We seek the share of F replaced by H at which the Debye temperature of NaF (rock salt) equals 493 K to within 2 K. The calculations use PBEsol as implemented in Quantum ESPRESSO. Runs are limited to 0, 25, 50, 75 and 100 %, and no intermediate settings are available.

We begin at 0 %, which gives 478 K.

At the extreme setting used first, the value was too low. Settings on one side are therefore the only ones left, and 25 % was tried next. It gave 479 K.

Moving further in the same direction, to 50 %, is the next step, since the last one was right but insufficient. It gives 484 K.

The last two results define a straight line that meets the target at about 95 %. At 100 %, the nearest setting available, the value is 513 K.

A straight line through the last two runs reaches the target at about 66 %. The nearest available setting is 75 %, which gives 492 K.

The deviation from the target is now within the tolerance. In all, five runs were made.